Our question concerns MoS2 (P6_3/mmc): what biaxial strain in the (0001) plane brings its in-plane stress to 3.886 GPa, give or take 0.500 GPa? To find out, we run LDA calculations in VASP. The calculations in this exercise can only be run at the following settings: -2, -1, +1 and +2 %.

The first calculation, at −2 %, yields −6.395 GPa.

Since the value is too low and more stretching needs more tensile stress, there is no need to test settings on the other side. The next run, at +1 %, produces 2.877 GPa.

The result improved but did not reach the target, so we continue to +2 %, where the calculation gives 5.561 GPa.

Since +1 % and +2 % are neighbouring settings and neither of their results comes within the tolerance of the target, there is nothing left to try, even though the target of 3.886 GPa lies between them. We therefore record +1 %, with 2.877 GPa, as the closest setting, and note that linear interpolation puts the target at about +1.4 %.